At which biaxial strain in the (100) plane does the band gap of AgCNO (Cmcm) come to 3.629 eV, within 0.020 eV? This is answered with GLLB-SC in GPAW. All structures had first been relaxed with r2SCAN+D3(BJ). Runs are available only at -2, -1, 0, +1 and +2 %.

At 0 %, the first run gives 3.537 eV.

This lies below the target. To find the direction, a second run is made at −1 %. The result is 3.622 eV.

This is within the tolerance. The search ends here.